Searching crystals that contain caesium for a crystal with a given volume per atom

One candidate at a time, PBE calculations in VASP give the volume per atom of 13 crystals that contain caesium, until one reaches 43.83 Å³ within 1.00 Å³.

The table below gives the known mean atomic mass for every candidate.

| candidate | structure | mean atomic mass (u) |
|---|---|---|
| CsSrF3 | cubic perovskite | 55.50 |
| Cs2Pb2Br3Cl3 | Amm2 | 102.63 |
| Cs4SnPI3 | P-6m2 | 118.00 |
| CsW2N6 | Fd-3m | 64.96 |
| Cs2AgBi | Cmcm | 145.67 |
| Cs2RbYF6 | Fm-3m | 55.42 |
| CsKFe4As4 | Cmmm | 69.51 |
| CsLiAu2S2 | C2/m | 99.65 |
| CsScTeSe | Pmm2 | 96.11 |
| CsSnPbCl5 | Fmmm | 79.51 |
| Cs2BaHfS4 | P-3m1 | 88.73 |
| Cs2Sn2I3Cl3 | P-4m2 | 99.03 |
| CsFeNiAs2 | I-4m2 | 79.46 |

In crystals that contain caesium, the volume per atom is mostly larger when the mean atomic mass is higher, as earlier results show. The search uses this trend to pick candidates.

First calculated is CsKFe4As4. Its volume per atom comes out as 21.21 Å³. The result is too low, so the next candidate has a higher mean atomic mass: Cs4SnPI3, with 118.00 u. It gives 58.67 Å³. Drawing a straight line through the last two results places the target near a mean atomic mass of 98.79 u. Next is Cs2Sn2I3Cl3 (99.03 u), which gives 43.48 Å³. With this value inside the tolerance, the crystal is the one sought, and the workflow finishes after three runs.